### Finding the share of Sc replaced by In that gives ScN (rock salt) a chosen linear thermal expansion coefficient at 300 K

Calculations with PET-OMAD-S in UPET 0.3.1 seek the share of Sc replaced by In at which the linear thermal expansion coefficient at 300 K of ScN (rock salt) equals 7.8 ×10⁻⁶/K, within 0.2 ×10⁻⁶/K. The possible settings are 0, 25, 50, 75 and 100 %. Values between them were not calculated.

The first run, at 25 %, gives 9.0 ×10⁻⁶/K.

This is too high. One run does not show which way to go. A second run is made at 0 %. It gives 7.9 ×10⁻⁶/K. The result lies within the tolerance. No further runs were needed.